We look for the biaxial strain in the (001) plane that brings the volume per atom of WMoSi4 (C2/m) to 12.92 Å³ (tolerance 0.04 Å³), calculating with PBEsol in Quantum ESPRESSO. Calculations can be done at -2, -1, 0, +1 and +2 % and at no other setting.

Run one is at −1 % and yields 13.10 Å³. The value so far is too high. Since stretching a crystal usually gives it more volume, the next setting to try is −2 %. It gives 12.90 Å³. That is within the tolerance, so the search stops here.